Finding the share of Cd replaced by Mg for a target band gap in CdSe (zinc blende)

For CdSe (zinc blende), the band gap depends on the share of Cd replaced by Mg. This search finds the share of Cd replaced by Mg that gives a band gap of 1.418 eV, within 0.100 eV. The calculations are done with PBEsol in the unnamed code. The available settings are limited to 0, 33.3, 50, 83.3 and 100 %.

The first run is at 0 %. It gives 0.481 eV. An extreme setting was used first. Its result is too low. This leaves the settings on one side only. The workflow selects 50 % from them and obtains 1.433 eV. The target of 1.418 eV is reached within the tolerance. The search stops after two runs. Interpolation gives about 49.2 % as the setting for exactly 1.418 eV.